The task was to find which of 9 films that contain tin had an ionisation energy of 8.495 eV, within 0.090 eV. The ionisation energy was calculated with r2SCAN in VASP for one candidate at a time. Structural relaxation had been carried out earlier with PBEsol, and the relaxed structures were used as given.

Earlier calculations had given the band gap for every candidate. The values were as follows.

```
candidate          crystal structure                    film  band gap (eV)
SnS(010)                        Pnma                   8.0 Å            1.3
GeSnTe2(110)                  P4/mmm                  12.2 Å            0.3
ZnSnSb2(110)                   I-42d                   8.9 Å            0.2
Si3GeSn2(100)                   Imm2         8.2 Å, H-capped            1.1
SnO2(100)                          –  12 Å, O at the surface            2.0
Zr3Sn3Se2S10(110)                  –  8 Å, Se at the surface            1.0
SnPb2S3(001)                    Immm                  12.4 Å            0.8
Ca2ZrSnS6(010)                P2_1/c                  10.5 Å            1.2
Si2Sn(010)                      Imm2        12.3 Å, H-capped            0.8
```

We used a trend seen in earlier results for films that contain tin: a larger band gap mostly went with a higher ionisation energy. SnPb2S3(001) was taken first, and its ionisation energy came out at 3.936 eV. Because the last result was too low, SnO2(100), with a larger band gap of 2.0 eV, was calculated next and gave 8.483 eV. This was the crystal in question, found after two runs.